The question is at which pressure the isotopically pure lattice thermal conductivity at 300 K of GaBP2 (P-4m2) reaches 95.0 W/(m K), within 0.6 W/(m K). Calculations with PBEsol in VASP answer it. Calculations are available only at 0, 1.5, 3 and 4.5 GPa, so the answer must be chosen from these settings.

The search begins at 4.5 GPa with a value of 98.4 W/(m K). The opening run, at the outermost setting, returned a value that is too high. The remaining candidates all lie on one side of it, so 3 GPa follows, with a result of 95.0 W/(m K). The target of 95.0 W/(m K) is thereby reached within the tolerance, after two runs in total.